### Identification of a crystal with a specified minimum direct gap among crystals of space group I-42d

Among 9 crystals of space group I-42d, the one with a minimum direct gap of 1.11 eV, within 0.09 eV, is sought. The minimum direct gap is calculated with LDA in VASP 6.6.1 for one candidate at a time.

Values of volume per atom from earlier calculations are given for each candidate in the following table.

| candidate | volume per atom (Å³) |
|---|---|
| CaTiN2 | 13.58 |
| Hf2GeN4 | 12.28 |
| InAlN2 | 12.44 |
| ZrSi2N4 | 10.25 |
| AlAgTe2 | 29.15 |
| MgSiN2 | 10.40 |
| Si2PbN4 | 11.65 |
| GeS2 | 21.97 |
| Si2GeN4 | 10.07 |

In earlier results for crystals of space group I-42d, the minimum direct gap is mostly smaller when the volume per atom is larger. The selection of candidates is based on this.

For Si2GeN4, the first candidate, the calculated minimum direct gap is 3.44 eV.

This result is above the target, so a crystal with a larger volume per atom is taken next: GeS2, whose volume per atom is 21.97 Å³. It gives 2.48 eV.

The last result exceeds the target. A candidate with a larger volume per atom is therefore calculated: AlAgTe2 (29.15 Å³), which yields 1.10 eV.

The target is thereby met within the tolerance, and this crystal is taken as the one looked for.